## Adjustment of strain along [110] under uniaxial stress to reach the required band gap of LiZnP (half-Heusler)

Objective: find the strain along [110] under uniaxial stress at which the band gap of LiZnP (half-Heusler) reaches 1.51 eV, within 0.01 eV. Method: SCAN calculations in GPAW. Only the settings 0, +0.75, +1.5 and +2.25 % can be run.

A first calculation at +0.75 % returns 1.55 eV. The result is above the target. A second run at +2.25 % is needed to see which way to go, and it gives 1.47 eV. From a straight line through the two latest results, the target falls at roughly +1.50 %. The closest available setting is +1.5 %. It yields 1.51 eV. This satisfies the tolerance, so no further runs are needed. Total: three runs.